The thickness of a film with (110) faces at which MgSiN2 (I-42d) reaches a given ionisation energy

Target: an ionisation energy of 5.22 eV for MgSiN2 (I-42d), within 0.02 eV. Variable: thickness of a film with (110) faces. Method: r2SCAN in VASP. The crystal structures were relaxed beforehand with a different method, PBE. The set of possible settings is fixed. It consists of 4.9, 6.5, 8.2 and 9.8 Å.

At 9.8 Å, the first run gives 5.53 eV. The first run used a setting at one end of the range. Its result was too high. Only settings on one side remain. The next run uses 8.2 Å and gives 5.52 eV. The last step went the right way but not far enough. The next run is at 4.9 Å, further on. It gives 5.22 eV. The target was 5.22 eV. This result is within the tolerance, so the search ends.